**Which of the crystals of space group C2/m has the wanted longitudinal speed of sound**

Among 9 crystals of space group C2/m, I looked for one with a longitudinal speed of sound of 4.61 km/s to within 0.10 km/s, running PET-OMat-S in UPET on one candidate after the other.

Earlier calculations give the volume per atom for every candidate, listed below.

```
candidate    volume per atom (Å³)
Al2PtRh                      14.7
Zr2HfMoN4                    11.5
Pb2SeS                       28.5
TaNb2W3                      17.1
Mn3CrCo4Ge4                  12.3
Al2Cu2Pt                     13.6
Al5Fe2Ni3                    11.9
Ti4CrWN6                      9.6
HfTi2N3                      10.4
```

For crystals of space group C2/m, earlier results link a larger volume per atom to a lower longitudinal speed of sound in most cases. This is used to pick the next candidate.

1. I started with Ti4CrWN6 and got a longitudinal speed of sound of 7.46 km/s.
2. The last result lies above the target. Going to a larger volume per atom, the choice is TaNb2W3 with 17.1 Å³, giving 4.62 km/s.

This is close enough to 4.61 km/s, and the search ends here after two runs.